### Search for the thickness of a film with (110) faces at which InAs (zinc blende) reaches a target electron affinity

The thickness of a film with (110) faces at which the electron affinity of InAs (zinc blende) equals 3.5 eV within 0.1 eV is sought. Calculations are carried out with PBE+D3(BJ) in VASP. These calculations were performed on structures that had already been relaxed at the PBEsol level. Only the settings 4.3, 8.6, 12.9 and 17.2 Å are available for runs.

A first calculation at 17.2 Å yields 4.4 eV. Because the first run was placed at the end of the available range and its value was too high, the search is restricted to the settings on one side. The next run uses 8.6 Å, and 4.0 eV is obtained. The value moved toward the target without reaching it. The setting is therefore advanced further, to 4.3 Å, where 3.5 eV is obtained. The search therefore ends, the target of 3.5 eV having been reached within the tolerance after three runs.